At which volume per atom does the pressure of Zn2C (antifluorite) come to 9.9 GPa? The tolerance is 0.9 GPa. Runs are done with r2SCAN in the unnamed code. The available settings are 10.736, 11.421, 11.422 and 12.107 Å³. No others can be run.

First setting 11.422 Å³. The value comes out as -0.1 GPa.
The result is too low. From physics, a smaller volume means a higher pressure. That points to 10.736 Å³ as the next setting. 10.736 Å³ gives 10.5 GPa.
The value is within the tolerance. The target was 9.9 GPa. Runs made: two runs.
By interpolation, the setting for exactly 9.9 GPa is about 10.7748 Å³.